Searching crystals that contain gallium for a set band gap

Among 14 crystals that contain gallium, the aim was a band gap of 1.16 eV to within 0.08 eV. Each candidate was calculated in turn with LDA in FLEUR MaX-R8.1. Before these calculations, the crystal structures were relaxed with PBEsol.

The known mean atomic mass of all candidates is given below.

| candidate | structure | mean atomic mass (u) |
|---|---|---|
| InGaZnO4 | R3m | 45 |
| YSc2Ga2N5 | R3m | 39 |
| AlGa3AsP3 | R3m | 50 |
| YGaO3 | R3c | 41 |
| ZnBeGaCuS4 | I-4 | 42 |
| GaIn2N3 | P-3m1 | 57 |
| AlGaBi2 | P3m1 | 129 |
| GaAlSb2 | R3m | 85 |
| Ga2PN | Cm | 46 |
| Al2GaBi2P | Imm2 | 95 |
| GaAuAsP | Pmm2 | 93 |
| CeGaO3 | cubic perovskite | 52 |
| Al2GaInN4 | Cm | 37 |
| BeGaPt2 | Heusler | 117 |

The choice was guided by earlier results for crystals that contain gallium: a higher mean atomic mass mostly went with a smaller band gap.

The band gap of ZnBeGaCuS4, the first candidate, was 1.90 eV.

To bring the value down, we picked GaIn2N3, with a higher mean atomic mass of 57 u, and obtained 0.29 eV.

From a straight line through the two latest results, the target lay near a mean atomic mass of 49 u. We took AlGa3AsP3, at 50 u, and obtained 1.17 eV.

With this result the crystal was identified, and the search was complete.